Tuning the mean nearest-neighbour distance of Hf2TiVO8 (Pmm2) through the strain along [010] under uniaxial stress

Sought is the strain along [010] under uniaxial stress at which Hf2TiVO8 (Pmm2) has a mean nearest-neighbour distance of 1.9777 Å (within 0.0004 Å). Calculations with PET-OMat-S in UPET are used for this. Only the settings -1.6, -0.8, 0, +0.8 and +1.6 % can be used for the runs.

A starting run at 0 % yields 1.9812 Å. The value is too high. Since the direction is not yet known, +0.8 % is tried next, and 1.9793 Å is obtained.

About +1.47 % is obtained as a linear estimate from the last two runs. +1.6 % is the nearest setting available, and 1.9778 Å is found there. The result lies close enough to the target, and no further runs are needed. In total, three runs were made.

All runs described above are listed in the table below, in the order in which they were carried out.

| strain (%) | mean nearest-neighbour distance (Å) |
|---|---|
| 0 | 1.9812 |
| 0.8 | 1.9793 |
| 1.6 | 1.9778 |